# Screening crystals that contain antimony for a given density

Which of 16 crystals that contain antimony has a density of 8.1 g/cm³, within 0.2 g/cm³? The density is calculated for one candidate at a time with LDA in ABINIT 10.8.3. The mean atomic mass of each candidate is already known and listed below.

```
candidate,mean atomic mass (u)
Ga4SbAs3 (I-42m),78
AlIn2Sb2As (P3m1),96
CaAuSb (half-Heusler),120
LiBeSb (P4/nmm),46
ZnAgSb (half-Heusler),98
BaAgSb (P6_3/mmc),122
CuPtSb2 (P-3m1),126
Cs2AgSbCl6 (Fm-3m),71
Al4SbAs3 (I-42m),57
NaLi2Sb (Heusler),40
MgAgSb (half-Heusler),85
InAlSb2 (P3m1),96
ScSb (rock salt),83
In3SbP2 (I-4m2),88
B3Sb2As (P3m1),58
Ga2SbAs (P-4m2),84
```

For crystals that contain antimony, previous calculations show a trend: the mean atomic mass and the density mostly rise together. A higher mean atomic mass therefore suggests a higher density.

1. We begin with InAlSb2. Its density comes out as 5.2 g/cm³.
2. The result is below the target. We turn to CuPtSb2, whose mean atomic mass is higher at 126 u, and obtain 10.8 g/cm³.
3. A straight line through the last two results puts the target at a mean atomic mass of about 112 u. Of the remaining candidates, CaAuSb comes nearest, with 120 u, and it gives 8.2 g/cm³.

The search stops here, since this crystal meets the requirement. It took three runs.